This entry searches for the strain along [111] under uniaxial stress at which the band gap of AlP (zinc blende) is 2.67 eV, allowing 0.01 eV. HLE17 calculations in VASP 6.6.1 supply the values. All structures had first been relaxed using r2SCAN. Runs are possible only at the following settings: 0, +1.2, +2.4 and +3.6 %.

I start at 0 %, which gives 2.80 eV. The starting point was the extreme setting, and the value it produced was too high. Because no setting lies further out, the remaining candidates are all on one side. Running +1.2 % gives 2.77 eV.

The last step went the right way but not far enough, so the next run is at +3.6 %. It gives 2.67 eV. The target of 2.67 eV is now met within the tolerance, so the search ends after three runs.